Among 11 crystals of space group P3m1, we are looking for one with a maximum zone-centre phonon frequency without LO shift of 418.34 cm⁻¹, within 20.00 cm⁻¹. We compute the maximum zone-centre phonon frequency without LO shift for one crystal after another, using r2SCAN in VASP.

From earlier calculations, we already know the volume per atom of each candidate:

| candidate | volume per atom (Å³) |
|---|---|
| Cd3TeS2 | 28.48 |
| AlGa3P4 | 20.32 |
| AlGaInP3 | 22.08 |
| AlCuAg | 14.76 |
| InAgSe2 | 28.39 |
| InBP2 | 18.14 |
| TiWC | 12.53 |
| Hg4TeSe2S | 30.21 |
| AlGaBi2 | 32.41 |
| Si3Ge2Sn | 23.21 |
| Al6Sb3As2P | 25.67 |

For crystals of space group P3m1, earlier results suggest that a larger volume per atom mostly goes with a lower maximum zone-centre phonon frequency without LO shift. That tells us which candidate to try.

1. We start with AlGaBi2, and its maximum zone-centre phonon frequency without LO shift comes out as 289.98 cm⁻¹.
2. This is below the target. The next crystal is InAgSe2, whose volume per atom of 28.39 Å³ is smaller. It gives 224.08 cm⁻¹.
3. That went the wrong way: InAgSe2 took us away from the target. The volume per atom is only a rough guide. As the result falls short of the target, AlGa3P4, with a smaller volume per atom of 20.32 Å³, is calculated next and gives 451.31 cm⁻¹.
4. A straight line through the two latest results crosses the target at a volume per atom of about 21.49 Å³. So we pick AlGaInP3, with 22.08 Å³, and get 438.48 cm⁻¹.
5. A straight line through the last two results puts the target at a volume per atom of about 24.84 Å³. Of the crystals left, Al6Sb3As2P comes closest with 25.67 Å³, and it gives 430.97 cm⁻¹.

That settles it: this is the crystal we were looking for, found after five runs.